At which strain along [110] under uniaxial stress does the volume per atom of BaIn2AgIr (I4mm) come to 25.34 Å³, to within 0.01 Å³? Calculations with r2SCAN in VASP are used to find out. Settings other than -1, -0.5, 0, +0.5 and +1 % cannot be run.

At 0 %, the calculated value is 25.37 Å³. So far the value is too high. It is known that stretching a crystal usually gives it more volume. The next setting is therefore -1 %, which gives 25.31 Å³. A straight line through the last two points meets the target at about -0.50 %, so the next run is at -0.5 %, the nearest available setting. It gives 25.34 Å³. This meets the target of 25.34 Å³ within the tolerance, and the search stops here.